## Finding the biaxial strain in the (100) plane that gives K6Si2O7 (P2_1/c) a chosen band gap

Goal of this search: a band gap of 3.397 eV for K6Si2O7 (P2_1/c), with a tolerance of 0.020 eV. The setting varied is biaxial strain in the (100) plane. Calculations use PBE in VASP 6.6.1. The choice of settings is fixed. Calculations can be done at 0, +1.5, +3 and +4.5 %, and at no other values.

Run one is at 0 %. It yields 3.498 eV. Because the first run sat at the end of the range and came out too high, only one side can be searched. +1.5 % is tried next. It yields 3.402 eV. Close enough. The target of 3.397 eV is reached, and the search ends after two runs.